At what biaxial strain in the (100) plane does the band gap of BaB2S4 (Cc) reach 2.389 eV, within 0.004 eV? We answer this with calculations using PBEsol+D3 in SIESTA. Only the following settings are available for runs: -1.2, 0, +1.2 and +2.4 %.

At +1.2 %, the starting point, the result is 2.400 eV. The first value lies above the target. To learn which way to move, we add a run at -1.2 %, giving 2.337 eV.

Since the target falls between the values at -1.2 % and +1.2 %, the next run is at 0 %, in between. The result is 2.380 eV. No setting meets the target of 2.389 eV. Its value lies between the results for the neighbouring settings 0 % and +1.2 %, but both miss the tolerance. The nearer one is 0 %, which gives 2.380 eV. Interpolating linearly between them, the target would be reached at about +0.5 %.